Which pressure gives AlRh (CsCl type) the wanted Debye temperature

The target was a Debye temperature of 504 K for AlRh (CsCl type), within 1 K, reached by varying the pressure. The calculations used PBEsol in Quantum ESPRESSO 7.5. Runs were possible only at 0, 1.5, 3 and 6 GPa.

At 0 GPa, the first run gave 492 K.

The search opened at an extreme setting. The value there was under the target, so the next run moved inward to 3 GPa, which yielded 504 K.

The tolerance was met at this point, and the search for 504 K was complete.